Using PET-MAD-S 1.6 in UPET 0.3.1, we search for the thickness of a film with (111) faces at which the mean nearest-neighbour distance of LiCd (Fd-3m) lies within 0.004 Å of 2.763 Å. We are restricted to the settings 3.9, 7.8, 11.6 and 15.5 Å, and no other runs can be performed.

Our first run is made at 15.5 Å, and it gives 2.811 Å.

The value from the first run, made at an extreme setting, is too high. Because no setting lies further out on that side, the search must turn toward the others, and the next run, with 7.8 Å, gives 2.765 Å.

The result is within the tolerance of the target, so we stop here, having made two runs.